We search 11 crystals that contain oxygen for a Debye temperature of 425.1 K, allowing a tolerance of 20.0 K. Each candidate is treated individually with VASP at the PBEsol level. Earlier calculations provide the volume per atom for every candidate, as summarised in the following table.

```
candidate          volume per atom (Å³)
Ba2CaWO6 (Fm-3m)                   14.8
Sr2ZrTiO6 (P4/m)                   12.8
GeO2 (I-42d)                       16.1
CaMo2PbO8 (I-4)                    13.8
GaSiO3 (P-31m)                     11.5
SiCO4 (I4_1md)                      9.5
Ba2ZrSnO6 (Fm-3m)                  14.3
KLiO (I4/mmm)                      19.5
ScInW2O8 (P-3m1)                   17.8
ZrCdO3 (R3c)                       12.9
LiNbO3 (P4/mbm)                    11.2
```

Earlier results for crystals that contain oxygen show that those with a larger volume per atom mostly have a lower Debye temperature. This tendency guides the choice of candidates. We begin with Ba2ZrSnO6, for which the Debye temperature comes out as 513.4 K. With the result too high, GeO2 is selected for its larger volume per atom (16.1 Å³). Its calculated value is 284.1 K. From a straight line through the last two results, a volume per atom of about 15.0 Å³ is expected to meet the target. The remaining candidate nearest to this is Ba2CaWO6, at 14.8 Å³, giving 427.8 K. With this result, the desired crystal has been found after three runs in total.